We searched for the thickness of a film with (110) faces at which ZnS (zinc blende) had an ionisation energy of 6.235 eV, allowing a deviation of 0.004 eV. All runs used LDA in VASP 6.6.1. Before these calculations, the crystal structures had been relaxed with r2SCAN. We restricted ourselves to 3.9, 7.7, 11.6 and 15.4 Å, because no calculations could be carried out at any other setting.

The first run, at 3.9 Å, gave 6.313 eV. We had started at one end of the range, and the result there was already too high. Because no setting lay further out on that side, the search could only continue in the other direction. The next run used 7.7 Å and returned 6.262 eV. The value moved toward the target but did not reach it. We went further to 11.6 Å, which gave 6.237 eV. That result fell within the tolerance of the target, and we ended the search after three runs.